Density of Na (bcc) as a function of share of Na replaced by In

At what share of Na replaced by In is the density of Na (bcc) equal to 1.03 g/cm³, within 0.30 g/cm³? PBE calculations in VASP give the answer. The available settings are 0, 25, 50, 75 and 100 %, and no others can be run.

Starting at 100 % gives 6.85 g/cm³. Starting at the extreme setting left a value that is too high. Every remaining setting lies on one side. The next run uses 75 % and gives 5.67 g/cm³. The last step went the right way but not far enough. At 50 %, further on, the result is 4.19 g/cm³.

The last step moved toward the target but fell short. A run further on, at 25 %, gives 2.55 g/cm³. A straight line through the last two runs reaches the target at about 2 %. The nearest available setting is 0 %, which gives 1.05 g/cm³. Close enough to the target. Search finished after five runs.